This section shows how the share of Ga replaced by In needed for a density of 5.06 g/cm³ in GaAs (zinc blende) can be found by calculation. We accept a deviation of 0.01 g/cm³ and use PBE in VASP. The calculations can be carried out only at the following settings: 0, 25, 50, 75 and 100 %.

A first calculation is made at 75 %. The result is 5.27 g/cm³.

The result exceeds the target. With only one point, the right direction is unknown, so a second calculation follows at 25 %. It gives 5.14 g/cm³.

We moved the right way, but not far enough. The next run is therefore at 0 %, further on, and gives 5.06 g/cm³.

The value agrees with the target of 5.06 g/cm³ within the tolerance, which concludes the search after three runs.